Selecting among crystals of space group I4/mmm by Debye temperature

This section looks for one among 12 crystals of space group I4/mmm with a Debye temperature of 511.75 K, within 20.00 K. Candidates are calculated one at a time with r2SCAN in the unnamed plane-wave code. The following table collects known values. It lists the volume per atom of each candidate, as found in earlier calculations.

| candidate | volume per atom (Å³) |
|---|---|
| K2Na3Cl5 | 26.091 |
| Al4Co2RhRu | 12.289 |
| Zr3CN2 | 12.401 |
| CoSi2 | 11.710 |
| MoSi2 | 13.358 |
| LiHf2 | 20.886 |
| NbAl5Ni2 | 13.795 |
| Ru8W | 13.816 |
| NbGe2 | 16.265 |
| Nb3CN2 | 10.968 |
| Cr2Ga | 12.253 |
| PtRhIr2 | 14.330 |

Earlier results for crystals of space group I4/mmm show that those with a larger volume per atom mostly have a lower Debye temperature. This guides the choice. The first candidate is CoSi2. Its Debye temperature comes out as 591.26 K. The result is too high. The next candidate is NbAl5Ni2, with a larger volume per atom of 13.795 Å³. It gives 595.08 K. The result for NbAl5Ni2 moved away from the target. This goes against the rule of thumb. So the volume per atom is not all that counts. The search goes on. Since the result was too high, the next candidate was chosen with a larger volume per atom. This was NbGe2 (16.265 Å³), which gave 507.44 K. This crystal fits. Three runs were made in all.